The mean nearest-neighbour distance of Al4C3 (R-3m) is to be brought to 1.989 Å, within 0.001 Å, by choosing the strain along [0001] under uniaxial stress. PBE+D3(BJ) calculations in SIESTA 5.4.2 are used. The possible settings are 0, +1, +2 and +3 %. Values between them were not calculated.

The search starts at 0 %. This gives 1.966 Å. The last result was too low. In general, stretching a crystal usually moves its atoms apart. This led to +2 % as the next setting, with a result of 1.982 Å. The last two runs define a straight line. It meets the target at about +2.9 %. The next run is at +3 %, the nearest setting. The result is 1.988 Å. The value is within the tolerance of the target, so the search stopped.